Which strain along [001] under uniaxial stress brings the band gap of Al3AsP2 (Imm2) to 1.79 eV? We accept anything within 0.01 eV. To find out, we run r2SCAN in GPAW 26.7.0. All structures had already been relaxed with PBEsol. The values here were calculated on those structures. The catch is that runs exist for -2.25, -1.5, -0.75 and 0 % and for nothing in between.

The first run is at 0 %. It gives 1.81 eV. With the extreme setting yielding an excessive value in the first run, the remaining candidates all lie on a single side. The subsequent calculation at −1.5 % returns 1.74 eV.

The last two runs define a straight line. That line reaches the target around −0.43 %. So we go to −0.75 %, which gives 1.79 eV. This meets the target 1.79 eV within the tolerance. No more runs are needed.